The aim here is to find the pressure that gives InSn (Cmme) a density of 6.94 g/cm³, within 0.01 g/cm³. All runs use rev-vdW-DF2, in CP2K 2026.2. The calculations cover only the settings 0, 0.5, 1 and 1.5 GPa.

The first setting is 0 GPa. It gives 6.77 g/cm³.
So far the value is too low. It is known that pressure raises the density. The search therefore moves to 1 GPa, which gives 6.94 g/cm³.
This is within the tolerance. The search ends here.